At which biaxial strain in the (10-10) plane does the strain normal to the plane of Mg2Ni (P6_222) reach −0.76 %, within 0.20 %? This is answered with PET-OMAD-S calculations in UPET 0.3.1. The calculations are limited to -2.4, -1.2, +1.2 and +2.4 %, and no other settings are possible.

A first calculation at −2.4 % gives 1.74 %. Current value: too high. Because a crystal that is stretched in a plane usually gets thinner across it, the search moves toward −1.2 %. Result: 0.85 %. The linear estimate from the last two runs is about +1.0 %. The nearest setting that can be used is +1.2 %. It gives −0.81 %. That is close enough to the target −0.76 %, and the search ends after three runs.